### Finding the pressure that gives WS2 (R3m) a chosen volume per atom

I tried to determine the pressure at which WS2 (R3m) reaches a volume per atom of 17.048 Å³, allowing a deviation of 0.020 Å³. All runs were done with PBE+D3(BJ) in VASP. The settings available to me were 0, 0.5, 1 and 1.5 GPa, and no others.

The first calculation was at 0 GPa, and the result was 17.364 Å³.

The value so far was too high. Since pressure lowers the volume per atom, I moved to 1 GPa, which gave 17.049 Å³.

Because this result is within the tolerance of the target, I did not need any further runs.